Exercise: adjusting the biaxial strain in its plane to set the band gap of PtS2 (single layer)

For PtS2 (single layer), which biaxial strain in its plane gives a band gap of 1.17 eV, to within 0.02 eV? Calculations with GFN1-xTB, run in tblite 0.8.0, will tell us. Calculations can only be run at the following settings: 0, +1, +2 and +4 %.

Starting at +2 %, we obtain 1.35 eV. The result is above the target. To find which way to go, we make a second run at +4 %, which gives 1.17 eV. As this falls within the tolerance, we stop the search, having made two runs in total.